# Finding a crystal with the right electron affinity among films with (100) faces that contain fluorine

We have 10 films with (100) faces that contain fluorine and want the one whose electron affinity is 1.5 eV, within 0.2 eV. Each candidate gets its own PBEsol calculation in Quantum ESPRESSO 7.5, one after another. To start with, this is the band gap of each candidate from earlier calculations:

| candidate | crystal structure | film | band gap (eV) |
|---|---|---|---|
| Cd2HgF6(100) | Immm | 3.8 Å | 2.4 |
| YOF(100) | P4/nmm | 7.6 Å | 4.1 |
| BaCdAsF(100) | P4/nmm | 13.1 Å | 1.0 |
| Mg3Br4F2(100) | I4/mmm | 11.6 Å | 3.4 |
| AlFeF5(100) | Immm | 3.6 Å | 0.4 |
| PbBrF(100) | P4/nmm | 6.2 Å | 2.6 |
| Ba2Mn2Se2OF2(100) | I4/mmm | 4.2 Å | 0.5 |
| KHF2(100) | I4/mcm | 5.6 Å | 7.0 |
| Li2AgF6(100) | P4_2/mnm | 9.5 Å | 0.3 |
| CsScF4(100) | I-4m2 | 12.2 Å | 5.5 |

We lean on earlier results for films with (100) faces that contain fluorine here, which show that those with a larger band gap mostly have a smaller electron affinity.

The first candidate is Ba2Mn2Se2OF2(100), with an electron affinity of 3.6 eV. We're above the target, so we pick PbBrF(100), whose band gap of 2.6 eV is larger. That gives 3.3 eV. The result is too high, so a crystal with a larger band gap comes next: CsScF4(100), with a band gap of 5.5 eV. It gives 2.3 eV. The value lies above the target. A crystal with a larger band gap should help, so KHF2(100) (7.0 eV) is next, giving 1.5 eV. With 1.5 eV, KHF2(100) meets the target of 1.5 eV. The search took four runs.